Using PBE+D3(BJ) in GPAW, we look for the pressure that brings the lattice parameter a of NbMoSeS3 (P3m1) to 3.1952 Å, within 0.0030 Å. The answer has to come from a fixed set of settings, because runs are possible only at 0, 1.5, 3 and 6 GPa.

At 1.5 GPa, our first run yields 3.2385 Å. The last value is too high, and pressure usually shortens the lattice parameters. So we step to 6 GPa, where the calculation returns 3.1970 Å. With this value inside the tolerance, the search is complete after two runs.